Determination of the biaxial strain in the (001) plane at which HfTiPb2O6 (P4mm) attains a specified in-plane stress

For HfTiPb2O6 (P4mm), the biaxial strain in the (001) plane is to be found at which the in-plane stress equals -1.7 GPa within 0.3 GPa. Runs are made with PBE in VASP 6.6.1. Only the settings -2, -1, +1 and +2 % can be used for runs.

The first run, at +1 %, gives 2.0 GPa.

A value that is too high has been obtained up to this point. Given that more stretching needs more tensile stress, the next run is made at -1 %. The result is -1.5 GPa. Agreement with the target within the tolerance is reached, and the search is closed, two runs having been made.